Goal: the thickness of a film with (10-10) faces at which the minimum direct gap of ZnSe (wurtzite) reaches 2.70 eV, within 0.03 eV. Calculations with HSE06@PBE in GPAW 26.7.0 answer this. Structures come from an earlier relaxation with r2SCAN. Only the settings 3.5, 6.9, 10.4 and 13.8 Å are available for runs.

We start at 3.5 Å and obtain 3.33 eV. Result of the first run: too high, at the end of the range of settings. The search therefore continues on the one remaining side, with 6.9 Å, which gives 2.88 eV. The last step moved toward the target without reaching it. At 13.8 Å, further on, the result is 2.63 eV. The target is bracketed by 6.9 Å and 13.8 Å. At 10.4 Å, between them, the result is 2.71 eV. The target, 2.70 eV, is met within tolerance. Search complete.